A search was made among 8 crystals of space group Cm that contain arsenic for a band gap of 0.5 eV, within 0.1 eV, with each candidate calculated in turn using PBE in VASP. The mean atomic mass of each candidate was already known and is listed in the following table.

```
candidate     mean atomic mass (u)
Al6Ga2As7P                    53.5
Al3In3Sb4AsP                  84.9
Ag2As2Te3S3                   84.5
Al8In2As5P5                   48.7
Ta2AsP                       116.9
Ga7InAs3P5                    61.4
Ga4Sb4As3P5                   71.6
Al3As2P                       43.6
```

The choice of candidates was guided by earlier results for crystals of space group Cm that contain arsenic, in which the band gap was mostly smaller where the mean atomic mass was higher.

The first candidate was Al3In3Sb4AsP, whose band gap came out as 0.0 eV. To raise the result, a candidate with a lower mean atomic mass was selected, namely Ga7InAs3P5 (61.4 u). It gave 0.8 eV. By a linear estimate from the two latest results, the target corresponds to a mean atomic mass of about 70.2 u. The closest remaining candidate, Ga4Sb4As3P5 at 71.6 u, yielded 0.0 eV. The search ended without a match. The results so far, together with the rule that guided the search, placed the mean atomic mass of the wanted crystal between 61.4 u and 71.6 u, but none of the untried candidates had a mean atomic mass in that range. The closest result was that of Ga7InAs3P5, at 0.8 eV.